This entry tracks a search for the strain along [001] under uniaxial stress that brings the density of Hf4Co4Si7 (I4/mmm) to 9.468 g/cm³, within 0.009 g/cm³, using PBEsol calculations in VASP. Bear in mind that we can only look at -1, 0, +1 and +2 %, since those are the settings for which runs can be done here.

A first calculation at 0 % yields 9.405 g/cm³.

The value so far is too low. Since stretching a crystal usually lowers its density, the next setting to try is -1 %, which gives 9.465 g/cm³.

That meets the target within the tolerance, which ends the search after two runs.